**How we picked a crystal by its band gap from crystals that contain niobium**

Here the task was to find, among 14 crystals that contain niobium, a crystal with a band gap of 0.863 eV (tolerance 0.100 eV). We worked through them one by one with WC calculations in Quantum ESPRESSO. All the crystal structures had been relaxed beforehand with PBEsol, and those were the structures the calculations used. The mean atomic mass of every candidate was already known and was listed as follows.

| candidate | structure | mean atomic mass (u) |
|---|---|---|
| Ba2ScNbO6 | Pmm2 | 51 |
| Li2NbAsO6 | R3 | 28 |
| Nb6CN2 | P312 | 66 |
| LiSc2NbO6 | Pm | 29 |
| Ti2NbN3 | I4/mmm | 38 |
| NbFeSb | half-Heusler | 90 |
| NaNbO3 | Pnma | 33 |
| Nb3CoS6 | P6_322 | 53 |
| NaNbSO2 | P4/mmm | 36 |
| Nb2O5 | I4/mmm | 38 |
| TaNbC | P3m1 | 95 |
| NaNbO3 | cubic perovskite | 33 |
| Li2NbOsS6 | R-3 | 49 |
| LuNbO4 | P2_1 | 55 |

Earlier results for crystals that contain niobium showed that those with a higher mean atomic mass mostly had a smaller band gap. We used that to guide the choice.

1. The search began with NaNbO3 (Pnma), at 2.043 eV.
2. To bring the value down, the next pick had a higher mean atomic mass. It was Nb3CoS6, whose mean atomic mass was 53 u, and the result was 0.000 eV.
3. We drew a straight line through the last two points, which hit the target at a mean atomic mass of about 45 u. The closest remaining candidate was Li2NbOsS6 (49 u), and it came out at 0.000 eV.
4. With the result below the target, we chose NaNbSO2, which had a lower mean atomic mass at 36 u, and got 0.885 eV.

That result met the target, and we were done after four runs.